Choice of pressure to reach a specified density for LiCl (rock salt)

For LiCl (rock salt), the pressure is sought at which the density equals 2.224 g/cm³ within 0.010 g/cm³. The search uses r2SCAN as implemented in VASP 6.6.1. Runs may be carried out at 0, 1.5, 3, 4.5 and 6 GPa, and at no other settings.

At 4.5 GPa, the starting point, the result is 2.358 g/cm³. The value so far is too high. Since pressure raises the density, the next setting lies on the side this indicates, and 3 GPa gives 2.289 g/cm³.

On a linear estimate from the two most recent runs, the target lies near 1.6 GPa. A run at 1.5 GPa, the nearest available setting, gives 2.219 g/cm³. With this the target of 2.224 g/cm³ is met to within tolerance, and no further runs are needed.